Locating a chosen volume per atom among crystals that contain antimony

Calculations with SevenNet-l3i5, carried out in SevenNet for one candidate after another, are used to find which of 11 crystals that contain antimony has a volume per atom of 24.2 Å³ within 0.5 Å³.

Already available for all candidates is the mean atomic mass, listed in the following table.

| candidate | structure | mean atomic mass (u) |
|---|---|---|
| HfTa3Mn2Sb2 | Pm | 134 |
| Cu3SbS4 | P-43m | 55 |
| Ag3Bi2SbO6 | P-3m1 | 80 |
| SnSb | Pmna | 120 |
| Ag3Bi2SbSe6 | P-3m1 | 111 |
| K2NbSbO6 | Amm2 | 39 |
| GaB2SbP2 | P3m1 | 46 |
| NaSb | P4/mmm | 72 |
| PdSb2 | Pa-3 | 117 |
| TiCrNi2Sb2 | R3m | 77 |
| Bi3Sb5 | R3m | 154 |

In the search that follows, one guide is the trend seen earlier for crystals that contain antimony: where the mean atomic mass is higher, the volume per atom is mostly larger as well. We begin with TiCrNi2Sb2, which gives 17.4 Å³. Since the value falls short of the target, the search moves to PdSb2, whose mean atomic mass of 117 u is higher. Its result is 23.6 Å³. A linear estimate from the two latest results places the target near a mean atomic mass of 121 u. Among the remaining candidates, SnSb (120 u) is closest, and its result is 29.0 Å³. In this case the search yields no crystal that meets the requirement. According to the calculations and the rule that directed the choice of candidates, the mean atomic mass sought lies between 117 u and 120 u. None of the untried crystals has a value there. The closest of the results, 23.6 Å³, was obtained for PdSb2 in the course of three runs.